Control of density in HfNb2MoC4 (C2/m) by strain along [001] under uniaxial stress

At what strain along [001] under uniaxial stress does the density of HfNb2MoC4 (C2/m) reach 9.46 g/cm³, within 0.01 g/cm³? Calculations with MS-PBEl in VASP are used to answer this. The available settings are limited to -1.5, -0.75, 0, +0.75 and +1.5 %.

The search begins at 0 %, with a result of 9.40 g/cm³. So far the value is too low. The next setting, −1.5 %, is chosen on the side indicated by the fact that stretching a crystal usually lowers its density, and it gives 9.46 g/cm³. With this result inside the tolerance, the search is complete after two runs.